**Shear strain between [010] and [100] required for a given mean nearest-neighbour distance of CaMgCd2Cl8 (P2/m)**

This section determines the shear strain between [010] and [100] required for CaMgCd2Cl8 (P2/m) to reach a mean nearest-neighbour distance of 2.6002 Å within 0.0006 Å. All runs were performed in MACE at the MACE-MPA-0+D3(BJ) level. Of all conceivable settings, runs are possible only at 0, +1.12, +2.25 and +3.38 %.

The first setting tested was 0 %, giving 2.6073 Å. The first run was made at the extreme end of the available settings, and its result was too high. Only settings on one side therefore remain, and +2.25 % was taken next. It gave 2.6014 Å. The last step went in the right direction but not far enough, so the next run was made further on, at +3.38 %. It gave 2.5983 Å. Neither +2.25 % nor +3.38 % gives a result within the tolerance of the target, although 2.6002 Å lies between the two. No further settings are available between them. The best result is 2.6014 Å, obtained with +2.25 %, and the target corresponds to about +2.7 % on a straight line between the two results.

All runs described above are listed in the following table in the order in which they were carried out.

| strain (%) | mean nearest-neighbour distance (Å) |
|---|---|
| 0 | 2.6073 |
| 2.25 | 2.6014 |
| 3.38 | 2.5983 |